# Sifting through crystals that contain arsenic in pursuit of a given density

The task is to find, among 11 crystals that contain arsenic, one with a density of 5.464 g/cm³, give or take 0.100 g/cm³. Candidates are calculated one by one with PBE in GPAW. The table below gives the mean atomic mass, already known, for each of the candidates.

| candidate | structure | mean atomic mass (u) |
|---|---|---|
| AlInAs2 | P-4m2 | 72.91 |
| B5As3N2 | Imm2 | 30.68 |
| Al2GaBAs4 | Cm | 54.27 |
| InB2Bi2As | Cm | 104.89 |
| AlIn2AsP2 | I-4m2 | 65.58 |
| Al4SbAs3 | Pmm2 | 56.81 |
| ZnPt5As | P4/mmm | 159.39 |
| Ag3AsSe4 | I-42m | 89.30 |
| ZnGeAs2 | I-42d | 71.96 |
| In3SbAs2 | Pm | 102.68 |
| Sc2AlAs3 | Immm | 56.94 |

The choice is guided by what earlier results show for crystals that contain arsenic: those with a higher mean atomic mass mostly also have a higher density.

1. We start with Sc2AlAs3, which gives 4.706 g/cm³.
2. To bring the value up, the next choice has a higher mean atomic mass: AlIn2AsP2, at 65.58 u, giving 4.310 g/cm³.
3. The result for AlIn2AsP2 moved away from the target, against the rule of thumb, so the mean atomic mass is not all that counts. The search goes on. Since the value is below the target, a crystal with a higher mean atomic mass comes next. AlInAs2, whose mean atomic mass is 72.91 u, yields 4.609 g/cm³.
4. That is too low, so the next candidate should have a higher mean atomic mass: Ag3AsSe4, with 89.30 u. It gives 5.513 g/cm³.

This is the crystal being sought, so the search ends here.